## The biaxial strain in the (0001) plane at which Si3Ge (R3m) reaches a target volume per atom

Using Tersoff in LAMMPS, we look for the biaxial strain in the (0001) plane at which the volume per atom of Si3Ge (R3m) comes to 19.71 Å³, with a tolerance of 0.09 Å³. Only the settings -3, -1.5, 0, +1.5 and +3 % are open to us for calculations.

The search starts at 0 %, where the result is 20.64 Å³.

The current value is too high, and stretching a crystal usually gives it more volume. The next setting is therefore −3 %. It returns 19.74 Å³.

This meets the target of 19.71 Å³ within the tolerance, and the search finishes after two runs.